Locating a target density within crystals of space group P4/mmm

Using VASP 6.6.1 and PBE, the density is calculated for candidates from a set of 15 crystals of space group P4/mmm, one at a time, until a value within 0.3 g/cm³ of 3.4 g/cm³ is found.

Known values of mean atomic mass for all candidates:

\begin{tabular}{lr}
\hline
candidate & mean atomic mass (u) \\
\hline
PtTeSe3 & 111.92 \\
Mg2CdS3 & 42.87 \\
Lu2AsN & 109.72 \\
CaI3 & 105.19 \\
Hf2C & 123.00 \\
IrO & 104.11 \\
La2TiF & 86.17 \\
KCl & 37.27 \\
SrZr2O3 & 53.01 \\
Al4Co3Ni & 42.93 \\
La2AlF & 80.95 \\
Ge3SnSe4 & 81.56 \\
Sr5AlO2 & 62.14 \\
In2S & 87.23 \\
ZrWS5 & 62.19 \\
\hline
\end{tabular}

Among crystals of space group P4/mmm, a higher mean atomic mass has mostly gone with a higher density in earlier results. The next candidate is chosen on this basis.

1. The first candidate is Lu2AsN. Its density is 9.8 g/cm³.
2. Above target. Selecting a lower mean atomic mass: SrZr2O3, mean atomic mass 53.01 u, result 4.1 g/cm³.
3. From a linear estimate, the target corresponds to a mean atomic mass near 46.05 u. Al4Co3Ni, with 42.93 u, is the nearest remaining choice and gives 6.1 g/cm³.
4. For Al4Co3Ni, the deviation from the target increased, against the expected tendency. This shows that mean atomic mass is not the only factor. The search proceeds. To lower the result, KCl is chosen, whose mean atomic mass is lower (37.27 u). Its value is 2.2 g/cm³.
5. Joining the last two results by a straight line gives a mean atomic mass of about 39.01 u for the target. The closest candidate left is Mg2CdS3, at 42.87 u, which yields 3.3 g/cm³.

This is the crystal that was looked for. No further candidates are examined.